Out of 10 crystals that contain selenium, we want the one with a minimum direct gap of 2.0 eV, give or take 0.1 eV. Each candidate gets its own WC run in Elk. The structures weren't relaxed with the same method. That was done beforehand with PBEsol. The table lists the mean atomic mass for each candidate. We have those numbers already.

```
candidate     structure  mean atomic mass (u)
Zn2SeS           P6_3mc                    60
Zn2Be2Te2SeS       P3m1                    64
Cd2SeS            P-4m2                    84
ZrHfSe2O2          Pmm2                    77
PbSe          rock salt                   143
YTlSe2             R-3m                   113
Zn4Se3S              Pm                    66
MgBeSe2            P3m1                    48
HgPbSe2            P3m1                   141
Cd2SeS              R3m                    84
```

For crystals that contain selenium, a higher mean atomic mass mostly goes with a smaller minimum direct gap. That is what earlier results show. So it guides our choice.

1. Start with Zn4Se3S. It comes out at 1.3 eV.
2. That's below the target. We go for a lower mean atomic mass: MgBeSe2, with 48 u. Result: 2.5 eV.
3. Linear estimate: a mean atomic mass of about 56 u. Closest remaining: Zn2SeS, at 60 u. Value: 1.4 eV.

Here is where the search stands after three runs. Going by the results and the rule that guided us, the crystal we want should have a mean atomic mass between 48 u and 60 u. No candidate left to try sits in that window. The closest result was for MgBeSe2, with 2.5 eV.